The question here is at which biaxial strain in the (100) plane the extinction coefficient at 589 nm of Mg2SiSnAs4 (I-4) reaches 0.39, within 0.01. We answer it with r2SCAN calculations in VASP. Runs can be done at -2, -1, 0, +1 and +2 %, but not at any setting in between or beyond.

A first calculation at 0 % yields 0.32.

Since the result is too low and the direction is not yet known, we make a second run at -1 %. The result is 0.28.

From a straight line through the two latest results, the target should be reached at about +1.8 %. Running at +2 %, the nearest option, gives 0.52.

With the target somewhere between the results at 0 % and +2 %, the next choice is +1 %. That gives 0.39.

That is close enough to the target of 0.39, so the search ends after four runs.